Calculations with PET-OMAD-S in UPET are used to locate the pressure at which Al2O3 (R-3c) has an elastic constant C33 of 459.7 GPa, within 1.0 GPa. Calculations are available only at 0, 1.5, 3, 4.5 and 6 GPa.

A first calculation at 0 GPa yields 443.2 GPa. A value that is too low at the extreme setting of the range leaves only one direction open. The search continued with 3 GPa and obtained 456.8 GPa. This moved toward the target without reaching it. Continuing in the same direction to 6 GPa gives 469.8 GPa. The target lies between the results at 3 GPa and 6 GPa, so the next run is made at 4.5 GPa, which lies between them. It gives 463.3 GPa. The neighbouring settings 3 GPa and 4.5 GPa give results on either side of 459.7 GPa, both outside the tolerance. No setting in the search satisfies it. The best available is 3 GPa, with 456.8 GPa, while a linear estimate puts the target at about 3.7 GPa.

All runs described in this section are collected in the following table, in the order in which they were performed.

```
pressure (GPa)  C33 (GPa)
0                   443.2
3                   456.8
6                   469.8
4.5                 463.3
```